## The minimum optical phonon frequency of crystals of space group Pmn2_1 and the search for a target value

This search looked for a crystal among 13 crystals of space group Pmn2_1 with a minimum optical phonon frequency of 92 cm⁻¹, within 3 cm⁻¹. The minimum optical phonon frequency was computed one candidate at a time, with PET-OMat-S in UPET 0.3.1.

The table below lists the bulk modulus of each candidate, taken from earlier calculations.

| candidate | bulk modulus (GPa) |
|---|---|
| MnCdTe2 | 36.9 |
| NbMnSi2 | 167.0 |
| Ga2CoCu | 116.8 |
| TiWN | 259.2 |
| NiPdSi2 | 149.6 |
| Mn2Ir2SiSn | 106.6 |
| ZrGeO4 | 196.8 |
| ZrTiGe2 | 123.3 |
| NiIrGe2 | 145.5 |
| InNi2Bi | 93.6 |
| TiMoSi2 | 170.9 |
| NiRuGe2 | 156.3 |
| ScNbSi2 | 135.0 |

Earlier results for crystals of space group Pmn2_1 showed that those with a higher bulk modulus mostly had a higher minimum optical phonon frequency, and this was used to guide the choice of candidates. For the first candidate, MnCdTe2, the minimum optical phonon frequency was 30 cm⁻¹. Since the result was below the target, I moved to a higher bulk modulus and took ZrTiGe2 (123.3 GPa). This gave 101 cm⁻¹. The last two results, joined by a straight line, pointed to a bulk modulus of about 112.3 GPa. The next candidate was therefore Ga2CoCu, with 116.8 GPa, and it gave 82 cm⁻¹. In total, three runs were made. Judging from the results and the rule used for the search, the bulk modulus of the wanted crystal was expected to lie between 116.8 GPa and 123.3 GPa. None of the remaining candidates had a bulk modulus in this range, so the search ended there. The closest value had been 101 cm⁻¹, obtained for ZrTiGe2.